You wanted to know at which strain along [111] under uniaxial stress MnCoRhGe (F-43m) has a uniaxial stress of 5.28 GPa, to within 0.60 GPa. I ran PBEsol in VASP 6.6.1 at several settings to find out. For the setting itself, the options are limited to -2, -1, +1 and +2 %.

Starting at −2 %, the calculation gave −6.40 GPa.
With the current value too low, and given that more stretching needs more tensile stress, the sensible next step was +1 %. It produced 2.66 GPa.
The last two runs, joined by a straight line, point to roughly +1.9 %. I used +2 %, the closest available, and it gave 5.01 GPa.
That was close enough, so the search ended after three runs.